**Setting strain along [010] under uniaxial stress to reach a given density in Na2Bi2SeS3 (Imm2)**

At which strain along [010] under uniaxial stress does Na2Bi2SeS3 (Imm2) have a density of 5.379 g/cm³, within 0.006 g/cm³? To be answered by PET-OMat-S calculations in UPET. Runs are available only at -3.6, -2.4, -1.2 and 0 %.

Run 1, at 0 %: 5.334 g/cm³.

Value so far is too low. Since stretching a crystal usually lowers its density, the next setting is -1.2 %, which gives 5.376 g/cm³.

That meets the tolerance. No further runs needed.